**Finding the pressure that gives Ga6Se7 (P2_1/m) its wanted lattice parameter b**

The task: find the pressure that gives Ga6Se7 (P2_1/m) a lattice parameter b of 3.691 Å, within 0.005 Å. We use LDA in CP2K. The available runs use 0, 2, 4 and 8 GPa, and nothing lies in between.

A first run at 2 GPa returns 3.771 Å. The current result is too high. Since pressure usually shortens the lattice parameters, the next run moves to 8 GPa, which gives 3.691 Å. This meets the target of 3.691 Å within the tolerance, after two runs in total.